**Determination of the strain along [1-100] under uniaxial stress that yields a prescribed volume per atom in Ti2CN (R-3m)**

A sequence of runs with PET-OMat-S in UPET is carried out to identify the strain along [1-100] under uniaxial stress at which the volume per atom of Ti2CN (R-3m) equals 10.04 Å³ within 0.01 Å³. The settings considered here are restricted to -2.4, -1.2, 0, +1.2 and +2.4 %.

Starting at -1.2 %, the calculation gives 9.84 Å³.

It is known that stretching a crystal usually gives it more volume. With the current value too low, the calculation was therefore repeated at +1.2 %, which yielded 9.97 Å³.

A linear estimate from the last two runs places the target near +2.5 %. The closest setting available is +2.4 %, and it yields 10.04 Å³.

The target is thus reached within the tolerance, and the search was completed after three runs.

A complete list of the runs, arranged chronologically, is given in the following table.

```
strain (%)  volume per atom (Å³)
-1.2                        9.84
1.2                         9.97
2.4                        10.04
```